We require the pressure that brings the mean nearest-neighbour distance of GeSnTeS (P4/mmm) to 2.8975 Å (tolerance 0.0020 Å). Runs were made with VASP at the r2SCAN level. For this study, calculations are possible at 0, 1, 2 and 3 GPa and at no other setting.

At 0 GPa the result is 2.9306 Å.

Because pressure usually brings the atoms closer together, a value that is too high points towards 1 GPa. That setting is run next and yields 2.9135 Å.

Drawing a straight line through the two most recent results puts the target near 1.9 GPa. At 2 GPa, the closest available setting, the result is 2.8979 Å.

That lies within tolerance, and no further runs are needed.